This search looks for the strain along [111] under uniaxial stress at which the mean nearest-neighbour distance of MgTe (rock salt) equals 2.8995 Å, with a tolerance of 0.0008 Å. The calculations are done with PET-OMAD-S+D3(BJ) in UPET. Calculations are available only at -2, -1, 0, +1 and +2 %.

Starting at +2 %, the calculation returns 2.9129 Å. The value so far is too high. Since stretching a crystal usually moves its atoms apart, the next setting is +1 %. It gives 2.9080 Å.

By a linear estimate from the two most recent runs, the target lies at about −0.7 %. At −1 %, the nearest available setting, the result is 2.8996 Å. The search ends here, after three runs. The result is within the tolerance.

Below, the same runs appear in tabular form, earliest first.

```
strain (%),mean nearest-neighbour distance (Å)
2,2.9129
1,2.9080
-1,2.8996
```